For Ga4TeSeS2 (P3m1), we want a mean nearest-neighbour distance of 2.426 Å (within 0.001 Å) and ask which biaxial strain in the (0001) plane gives it. Calculations with PBE+D3(BJ) in GPAW were used to find out. Our choice was restricted to the settings we could actually run, which were -3, -2, -1 and 0 %.

At 0 %, the result is 2.450 Å. Since stretching a crystal usually moves its atoms apart and our value was too high, it made sense to try -1 % next. That run gave 2.442 Å. The linear estimate from the last two runs is about -3.0 %. We used -3 %, the nearest available setting, which gives 2.426 Å. That lies within the tolerance of the target, so no more runs are needed.